## Searching crystals of three elements for a target volume per atom

Which of 10 crystals of three elements has a volume per atom of 25.3 Å³, within 0.6 Å³? Each candidate is calculated in turn. The calculations use PBE in the unnamed code. The mean atomic mass needs no calculation here. The known values are listed below.

```
candidate  structure  mean atomic mass (u)
GaAlAs2           P1                    62
ZrAl3N4       P4/mmm                    29
ZrTi5C6       P4/mmm                    34
Be2NiH        P4/mmm                    19
PdPtSe4        P-3m1                   103
Be3Te2Se       I-4m2                    60
Sn4SeS3       I4/mmm                    81
GaIn3P4        I-42m                    67
InCuO           Pmmn                    65
Sn2Te3O         R-3m                   106
```

Earlier results for crystals of three elements show a trend. Those with a higher mean atomic mass mostly have a larger volume per atom. This guides the choice. The rule applies only to crystals of three elements.

Be2NiH is calculated first. Its volume per atom is 8.2 Å³. Too low. The next pick is Sn4SeS3, whose mean atomic mass is higher, at 81 u. The result is 25.8 Å³. It matches the target of 25.3 Å³. The search stops after two runs.